# Searching crystals of space group P-43m for a given density

The question is which of 14 crystals of space group P-43m reaches a density of 4.1 g/cm³, give or take 0.2 g/cm³. Each candidate gets its own r2SCAN calculation in VASP.

We start from the mean atomic mass of each candidate, which is already known:

```
candidate    mean atomic mass (u)
Ti3SiC4                     27.47
Mg3Cu3As4                   56.32
Si7Sn                       39.41
CrReO4                      50.37
Ni4Si5Ge3                   49.42
Ga4PN3                      43.99
V4Fe4Bi3As                  94.08
Mg3CdTe4                    86.97
Mg3Cu3Bi4                  109.95
Na3Ag5Se4                   77.02
Ga3BAs4                     64.96
Mg3Cu3Sb4                   75.06
Ge3P4                       48.83
Ti4PdPt3Sn4                113.16
```

Earlier results for crystals of space group P-43m show that those with a higher mean atomic mass mostly have a higher density. We can use that to guide the choice.

1. Starting with Mg3Cu3Sb4, the result is 5.1 g/cm³.
2. The value being too high, the search turns to Ga3BAs4, which has a lower mean atomic mass (64.96 u). Its calculated value is 5.3 g/cm³.
3. So Ga3BAs4 took us further from the target, even though mean atomic mass said otherwise. Mean atomic mass is only a rough guide, and the search continues. Since the result is above the target, we pick Ge3P4 with its lower mean atomic mass of 48.83 u. That gives 4.0 g/cm³.

This one meets the target of 4.1 g/cm³ within the tolerance, which makes it the crystal we were after.